# Setting strain along [100] under uniaxial stress to reach a chosen transverse strain in Cu2HgGeS4 (I-42m)

This brief records a search for the strain along [100] under uniaxial stress that brings the transverse strain of Cu2HgGeS4 (I-42m) to -0.771 %, to within 0.080 %, using PBEsol+SOC as implemented in the unnamed plane-wave code. Calculations are available only at the following settings: -2, -1, +1 and +2 %.

The first run, at +1 %, gives -0.403 %. At this stage the result is too high. It is known that a crystal that is stretched in one direction usually shrinks across it. The search therefore moves to +2 %, where the value is -0.799 %.

This lies within the tolerance, and the search ends here. Interpolation between the calculated points gives about +1.93 % for a value of exactly -0.771 %.